**A target Debye temperature among crystals that contain aluminium**

Which of 13 crystals that contain aluminium reaches a Debye temperature of 386 K, within 20 K? We answer by computing candidates in turn with PET-OMat-S in UPET. We list the candidates together with their known mean atomic masses.

```
candidate            mean atomic mass (u)
Ti2TaAlRu4 (P4/mmm)                    88
AlIn3BiAs3 (Amm2)                     101
AlGaIn2Sb3As (Pmm2)                    96
AlRu2Mo (Heusler)                      81
Zn2AlCo3 (I4/mmm)                      56
Li2MnAlO4 (Pmn2_1)                     20
YAlIn2N4 (Cmmm)                        50
Al2GaB3N6 (Cm)                         20
CaAlIn (Imma)                          61
Sc3AlIn2N6 (C2/m)                      40
Al2Ga3InAs5P (Cm)                      65
AlFeAsN (P3m1)                         43
Al5Au4Sn3 (P-42m)                     107
```

The choice of candidates follows a trend in earlier results for crystals that contain aluminium. There, a higher mean atomic mass mostly comes with a lower Debye temperature.

We compute Al5Au4Sn3 first and obtain 192 K. The value lies below the target, so we move to a lower mean atomic mass. AlRu2Mo has 81 u and gives 383 K. This lies within the tolerance, so this crystal is the one looked for.